**Finding the pressure that gives SiGeO4 (P321) its wanted lattice parameter a**

Which pressure gives SiGeO4 (P321) a lattice parameter a of 4.7621 Å, within 0.0200 Å, is the question here, and calculations with SCAN in VASP settle it. Only the settings 0, 3, 6 and 9 GPa enter the calculations, so the answer must come from among them.

Starting at 0 GPa, we find 5.1003 Å.
The value so far is too high. Since pressure usually shortens the lattice parameters, the search moves to 6 GPa, which gives 4.8182 Å.
Still short of the target after a step in the right direction, the search proceeds to 9 GPa and finds 4.7508 Å.
With 4.7508 Å at 9 GPa, the search reaches its target of 4.7621 Å after three runs.